## Candidates among crystals of space group P4/mmm for a chosen mean nearest-neighbour distance

The aim is to find which of 12 crystals of space group P4/mmm has a mean nearest-neighbour distance of 2.298 Å, to within 0.030 Å. The mean nearest-neighbour distance is calculated for one candidate at a time with MACE-MPA-0 in MACE. The candidates are listed below with their mean atomic mass, which is already known.

| candidate | mean atomic mass (u) |
|---|---|
| MnCd3O4 | 57.0 |
| NbV3C4 | 36.7 |
| Fe4CoNi2Cu | 57.9 |
| Sr2TiMnO6 | 37.4 |
| V3Cd8Pd | 96.5 |
| LiZn4Bi2P | 89.7 |
| CdCuO2 | 52.0 |
| PrMn2Ge2C | 68.0 |
| In2CoNi | 86.8 |
| ZrVCN | 42.0 |
| Al2PtRu | 87.5 |
| BaPd2P2 | 82.4 |

Candidates are picked using a trend seen in earlier results for crystals of space group P4/mmm, where a higher mean atomic mass mostly goes with a larger mean nearest-neighbour distance.

Starting with NbV3C4, the result is 2.069 Å.

Too low, so CdCuO2 is chosen next for its higher mean atomic mass of 52.0 u. Its result is 2.091 Å.

The value is below the target. The next candidate has a higher mean atomic mass: PrMn2Ge2C, at 68.0 u, which gives 2.304 Å.

The search ends with PrMn2Ge2C, whose value of 2.304 Å meets the target of 2.298 Å. In total, three runs were made.